KHS (Pmc2_1): finding the share of K replaced by Na that gives the wanted reflectance at 589 nm

At what share of K replaced by Na does the reflectance at 589 nm of KHS (Pmc2_1) reach 6.42 %, within 0.07 %? We answer this with r2SCAN calculations in VASP. Before these calculations, the structures had been relaxed with PBEsol. Keep the available settings in mind. They are 0, 25, 75 and 100 %, and nothing in between.

We start at 0 %. The result is 5.30 %. The first run sat at one end of the settings, and the value was too low. There is nowhere to go but the other way. So the next run uses 75 %, which gives 6.42 %. That falls within the tolerance. We are done after two runs.